To find which of 11 crystals of space group Cm has a band gap of 3.2 eV within 0.1 eV, calculations with PBEsol in VASP 6.6.1 were carried out candidate by candidate.

Known values of mean atomic mass for the candidates are given in the table.

```
candidate      mean atomic mass (u)
ScAl7N8                        21.6
Ga2In4Sb3As3                   99.1
AlGa3InAs3P2                   63.8
HfNb5C3N3                      60.1
TiW2Si3                        83.3
Na2Ag2Sb4Se7S                  83.4
TiAl4Co2                       39.1
YSc2GaSiO8                     31.1
Y3AlGa2In2N8                   48.4
Ag2HgSiTe3S                   107.4
ScAl2InN4                      33.7
```

Among crystals of space group Cm, a higher mean atomic mass has been found in earlier results to go mostly with a smaller band gap, and the choice of candidates was guided accordingly.

1. The search was begun with Ag2HgSiTe3S, for which 0.3 eV was obtained.
2. A crystal with a lower mean atomic mass was needed after this low value, and Y3AlGa2In2N8, at 48.4 u, was calculated, giving 1.3 eV.
3. As the value fell short of the target, ScAl7N8, whose mean atomic mass is lower at 21.6 u, was calculated next and gave 3.9 eV.
4. A straight line through the last two results indicates a mean atomic mass near 28.8 u. Among those left, YSc2GaSiO8 (31.1 u) is nearest and gave 3.3 eV.

With this, the sought crystal was found after four runs in total.